We next determine the share of Eu replaced by Ba that gives EuO (rock salt) a net spin moment per atom of 2.64 μB, within 0.10 μB, through a series of HSE06 calculations in the unnamed code. The geometries used throughout were relaxed beforehand with PBE, a different method from the one used for the properties. Runs are available at 0, 25, 50 and 75 % and at no other settings.

Beginning at 75 %, we find 0.88 μB.

Because the first run was already at a limit of the range and came out too low, the remaining choices all fall on one side. 50 % was next in line and produced 1.75 μB.

From a straight line through the last pair of results, the target should be reached near 24 %. The nearest setting available to us is 25 %, and it yields 2.62 μB.

That result lies within the tolerance, and no further runs were needed. The search took three runs in total.